The task is to find, among 12 crystals of space group P4/mmm, one with a formation energy of −2.9364 eV/atom to within 0.1000 eV/atom. I run SevenNet-0 in SevenNet 0.13.0 for one candidate after another. The mean atomic mass of all candidates is known beforehand. It is given in the following table.

| candidate | mean atomic mass (u) |
|---|---|
| TiZnBi2O6 | 62.72 |
| GaFe6Sn | 65.44 |
| LiGe2BiO6 | 45.72 |
| NaInO | 51.27 |
| Ti2Ta2Co5Ni | 81.10 |
| CsLaSi2O6 | 42.40 |
| BaGe2PbO6 | 58.58 |
| Al2FeRu | 52.72 |
| Rb2Hf2O5 | 67.55 |
| Ca2TiTaO6 | 40.50 |
| Cd2SO | 68.22 |
| La6MgInC2 | 99.66 |

For crystals of space group P4/mmm, earlier results link a higher mean atomic mass to a higher formation energy in most cases. I pick candidates with this in mind.

1. The first candidate is BaGe2PbO6, with a formation energy of −1.7292 eV/atom.
2. Too high, so I move to a lower mean atomic mass and pick Ca2TiTaO6 (40.50 u). The result is −2.9956 eV/atom.

This is the crystal I was looking for, so the search ends here.